Question: which of 13 crystals of space group P3m1 has a minimum direct gap of 1.929 eV, within 0.050 eV? The minimum direct gap is calculated for one candidate at a time, with rSCAN in GPAW. The crystal structures were relaxed beforehand with LDA.

Listed below is the mean atomic mass of every candidate, known in advance.

```
candidate  mean atomic mass (u)
Al2AsP                     40.0
LuInN2                     79.5
InAlN2                     42.5
Cd3TeS2                    88.2
Zn2TeSe                    84.3
YInN2                      57.9
Mg3TeS2                    44.1
GaInN2                     53.1
TiGe3C4                    39.2
Zn3TeS2                    64.6
Cd2TeSe                   107.8
TiSi3C4                    22.5
ScInN2                     46.9
```

Among crystals of space group P3m1, a higher mean atomic mass mostly goes with a smaller minimum direct gap, according to earlier results. The choice follows this.

First candidate: Al2AsP, with a minimum direct gap of 2.381 eV. The result is above target. Next comes YInN2, whose mean atomic mass is higher at 57.9 u, and it gives 1.121 eV. Linear estimate: target at a mean atomic mass near 46.4 u. Of the remaining candidates, ScInN2 at 46.9 u comes closest. Result: 1.940 eV. This crystal fits the target, and the search ends after three runs.